Here we search 9 crystals of space group Pm for a formation energy of −0.4085 eV/atom. The tolerance is 0.0100 eV/atom. We calculate one candidate after the other with optB88-vdW in VASP 6.6.1. From earlier calculations, each candidate has a known volume per atom. The table collects them.

| candidate | volume per atom (Å³) |
|---|---|
| PdPt3Si3Ge | 15.87 |
| TiTaWN3 | 10.32 |
| Pd2PtIrGe4 | 16.68 |
| Pd2PtRuGe4 | 16.55 |
| Ga2In2Sb3As | 31.33 |
| GeSnSe3S | 24.26 |
| GeSnSeS3 | 22.81 |
| NiPd2PtGe4 | 16.21 |
| Ni4Si3Ge | 12.75 |

Earlier results give us a rule of thumb for crystals of space group Pm. When the volume per atom is larger, the formation energy is mostly higher too. This guides which candidate we try. Our first calculation is for GeSnSe3S. It gives −0.2655 eV/atom. The result is too high. We move to a smaller volume per atom and take GeSnSeS3 (22.81 Å³). It gives −0.3767 eV/atom. That is too high. So next we pick a crystal with a smaller volume per atom: Pd2PtIrGe4, at 16.68 Å³. It gives −0.4114 eV/atom. The search is over after three runs: this crystal is the one we were looking for.